The goal is to find, among 14 crystals of space group I4/mmm, a crystal with an elastic constant C33 of 462.2 GPa. A deviation of 20.0 GPa is accepted. The elastic constant C33 of each candidate is computed separately with PET-MAD-S 1.6 in UPET 0.3.1.

The volume per atom of each candidate is known from earlier calculations. The values are listed below.

<table>
<tr><th>candidate</th><th>volume per atom (Å³)</th></tr>
<tr><td>Sn5Te4S</td><td>31.10</td></tr>
<tr><td>K3Na2Br5</td><td>32.37</td></tr>
<tr><td>YPd2Si2</td><td>16.92</td></tr>
<tr><td>TiTa2W2C5</td><td>10.60</td></tr>
<tr><td>Ta2W3CN4</td><td>10.71</td></tr>
<tr><td>Hf4RuN5</td><td>11.36</td></tr>
<tr><td>Zr3CN2</td><td>12.47</td></tr>
<tr><td>Ca2Bi</td><td>32.87</td></tr>
<tr><td>K2Na3Br5</td><td>30.44</td></tr>
<tr><td>Bi2SO2</td><td>17.69</td></tr>
<tr><td>CaCu2</td><td>17.93</td></tr>
<tr><td>Rb2AgPdF6</td><td>16.25</td></tr>
<tr><td>ScCu2</td><td>14.92</td></tr>
<tr><td>YFe2Si2</td><td>14.74</td></tr>
</table>

Earlier results for crystals of space group I4/mmm show that those with a larger volume per atom mostly have a lower elastic constant C33. This trend guides the choice of candidates. We start with Rb2AgPdF6. The calculation gives 107.4 GPa. The value is below the target. The next candidate needs a smaller volume per atom. TiTa2W2C5 has 10.60 Å³ and gives 616.8 GPa. From a linear estimate through the last two points, the target lies at a volume per atom of about 12.31 Å³. Zr3CN2, at 12.47 Å³, comes closest and returns 473.4 GPa. This is the crystal that was looked for. No further candidates need to be checked.